# Dependence of the density of states near the Fermi level of IrRu3 (P-3m1) on biaxial strain in the (11-20) plane

The question is which biaxial strain in the (11-20) plane gives IrRu3 (P-3m1) a density of states near the Fermi level of 0.776 states/eV per atom, allowing 0.004 states/eV per atom. It is settled by PBEsol calculations in VASP. The data cover the settings -2, -1, 0, +1 and +2 % and no others.

The search begins at 0 %, with a result of 0.806 states/eV per atom. The result exceeds the target. To find the direction, a second run follows at +1 % and yields 0.833 states/eV per atom.

On a straight line through the previous two results the target falls at about -1.1 %. Running at -1 %, the nearest setting, gives 0.786 states/eV per atom. Moving further in the same direction, to -2 %, gives 0.775 states/eV per atom. Here the result is close enough to 0.776 states/eV per atom to fall within the tolerance, which ends the search.